We want to find the biaxial strain in the (11-20) plane at which Ti2Nb3N5 (R-3m) has an in-plane stress of 2.3 GPa, give or take 0.5 GPa. To get there we run MACE-MPA-0 calculations in MACE 0.3.16. Keep in mind that runs are possible only at -1, -0.5, +0.5 and +1 %, and at no other setting.

We begin at -0.5 %, which gives -2.3 GPa. Here the physics tells us where to go: more stretching needs more tensile stress. Our value is too low, so we step to +0.5 % and get 2.2 GPa. This result is close enough to the target of 2.3 GPa, which ends the search.